Which biaxial strain in the (0001) plane gives AlGa2N3 (P3m1) an in-plane stress of -4.67 GPa, within 0.70 GPa? Runs with PBEsol in VASP 6.6.1 are carried out until this is settled. Each run must use one of the following settings: -1.5, -0.75, +0.75 and +1.5 %.

At -1.5 %, the calculation yields -6.95 GPa. Because the current value is too low and more stretching needs more tensile stress, the setting is moved accordingly. The run at -0.75 % gives -3.38 GPa. The results for the neighbouring settings -1.5 % and -0.75 % enclose the target of -4.67 GPa, but both miss the tolerance. Of the two, -0.75 % is closer, at -3.38 GPa. A linear fit between them suggests that the target would be met at about -1.02 %.